Strain along [010] under uniaxial stress required for a target transverse strain in ZrHf3N4 (C2/m)

The question considered is which strain along [010] under uniaxial stress brings the transverse strain of ZrHf3N4 (C2/m) to −0.48 %, with a tolerance of 0.09 %. It is answered by PBEsol calculations in VASP. The search is restricted to the computed settings, namely -3, -1.5, +1.5 and +3 %.

The search begins at −3 %, where the result is 0.90 %.

As a crystal that is stretched in one direction usually shrinks across it, and the value obtained so far was too high, the search continued with −1.5 %. The result was 0.44 %.

On a straight line through the last two results, the target lies at approximately +1.5 %. At +1.5 %, the closest available setting, the value is −0.42 %.

The search is complete. The setting +1.5 % gives −0.42 %, within the tolerance.